Runs with PBEsol in VASP determine at which biaxial strain in the (001) plane the mean nearest-neighbour distance of MnFe7B4 (Cmm2) comes to 2.138 Å, within 0.002 Å. Only the settings -1.2, 0, +1.2 and +2.4 % are accessible to the calculations.

We start at 0 % and obtain 2.111 Å.

The value so far is too low. Since stretching a crystal usually moves its atoms apart, the next setting is +2.4 %, which gives 2.139 Å.

This is within tolerance of the target, 2.138 Å, and the search ends after two runs.

Exactly 2.138 Å corresponds, by interpolation, to about +2.31 %.